### Adjustment of biaxial strain in the (0001) plane to set the volume per atom of CuAuSn2 (P-3m1)

The biaxial strain in the (0001) plane at which CuAuSn2 (P-3m1) has a volume per atom of 20.65 Å³ (tolerance 0.04 Å³) is determined from a series of PBEsol calculations with VASP. Calculations are available only at 0, +1, +2 and +3 %.

Run 1: 0 %, result 20.38 Å³. The result is too low. The next setting, +2 %, was taken on the side indicated by the fact that stretching a crystal usually gives it more volume. It gave 20.95 Å³. The straight line through the previous two results meets the target at roughly +0.9 %, so the next run is at +1 %, the closest setting available. It gives 20.66 Å³. This satisfies the tolerance for the target value 20.65 Å³, and the search ends after three runs.

The following table lists all runs, ordered by time of execution.

```
strain (%)	volume per atom (Å³)
0	20.38
2	20.95
1	20.66
```